## Looking through crystals of space group Pm-3m for a given bulk modulus

The question is which of 10 crystals of space group Pm-3m has a bulk modulus of 62.6 GPa, within 5.0 GPa. The bulk modulus is calculated for one candidate at a time with PBEsol in VASP. The following table shows the mean nearest-neighbour distance of the candidates, as obtained in earlier calculations.

```
candidate	mean nearest-neighbour distance (Å)
CsRb3F4	2.857
Ba3GeS4	3.096
YPd3B	2.306
Na8SO3	2.486
CaPb3S4	2.924
TeSe7	2.838
Sc4SeN3	2.375
Ca3PbS4	2.859
Cu3SbTe4	2.841
Sn4SbAs3	2.911
```

Among crystals of space group Pm-3m, the mean nearest-neighbour distance and the bulk modulus have mostly moved in opposite directions in earlier results: where the mean nearest-neighbour distance is larger, the bulk modulus is usually lower. The search uses this as a guide.

1. The calculation for Sc4SeN3, the first candidate, gives 161.4 GPa.
2. The result is above the target. I turn to a crystal with a larger mean nearest-neighbour distance, CaPb3S4 (2.924 Å), which gives 60.7 GPa.

This is the crystal that was looked for, so the search ends here.